Using Quantum ESPRESSO and PBE, the formation energy is calculated for candidates from a set of 8 crystals that contain lead, one at a time, until a value within 0.0800 eV/atom of −1.2031 eV/atom is found.

The mean nearest-neighbour distance of each candidate, known from earlier calculations, is listed below.

```
candidate,mean nearest-neighbour distance (Å)
YZnPb (Imma),2.9961
Mg5Pb (R32),3.2123
Li4ZrPbO6 (C2),2.0880
Cu2GePbSe4 (I-4),2.5176
Na2CdPb (F-43m),3.2557
SrZrTiPbO6 (Pmm2),2.0630
TaFePb2O6 (Fm-3m),2.1745
Pb4Te3Se (R-3m),3.2196
```

Selection rule, valid for crystals that contain lead: a larger mean nearest-neighbour distance mostly indicates a higher formation energy, according to earlier results.

For Cu2GePbSe4, the first crystal calculated, the formation energy comes out as −0.2196 eV/atom. Above target. Selecting a smaller mean nearest-neighbour distance: SrZrTiPbO6, mean nearest-neighbour distance 2.0630 Å, result −2.7787 eV/atom. To raise the result, TaFePb2O6 is chosen, whose mean nearest-neighbour distance is larger (2.1745 Å). Its value is −1.7458 eV/atom. Search terminated without result. From the results so far and the search rule, the sought crystal should have a mean nearest-neighbour distance between 2.1745 Å and 2.5176 Å. None of the untried candidates falls in this interval. Closest value obtained: −1.7458 eV/atom, for TaFePb2O6.